**Which of the crystals of space group P-3m1 has the wanted volume per atom?**

This search looks among 13 crystals of space group P-3m1 for a volume per atom of 26.8 Å³ within 0.6 Å³. Candidates are taken one by one, and each is calculated with rVV10 in the unnamed code.

The table gives the known mean atomic mass of every candidate.

| candidate | mean atomic mass (u) |
|---|---|
| ScBP2 | 29 |
| NaHgB2C2 | 45 |
| PtSnS4 | 74 |
| V2Ge2Te5 | 98 |
| Hf3Se2S4 | 91 |
| ZrSn3Se8 | 90 |
| In2GeBi2Te7 | 134 |
| Ti3Se2S4 | 48 |
| Ga2GeBi2Te7 | 127 |
| Zr2Se3S | 75 |
| PtSn3S8 | 67 |
| WSnSe2S2 | 87 |
| ZrHf2VSe8 | 94 |

The choice is guided by earlier results for crystals of space group P-3m1, in which a higher mean atomic mass mostly goes with a larger volume per atom.

We start with Ti3Se2S4, which gives 20.6 Å³.

The value is too low. Zr2Se3S, whose mean atomic mass is higher at 75 u, comes next and gives 25.1 Å³.

We next take WSnSe2S2, whose mean atomic mass of 87 u is closest to the linear estimate of 85 u from the last two results. It gives 22.5 Å³.

The result for WSnSe2S2 moved away from the target, against the rule of thumb, so the mean atomic mass is not the only factor. We continue the search. Because the last result is too low, the next choice is V2Ge2Te5, a crystal with a higher mean atomic mass (98 u). It gives 27.2 Å³.

This crystal therefore meets the target of 26.8 Å³, and the search is complete.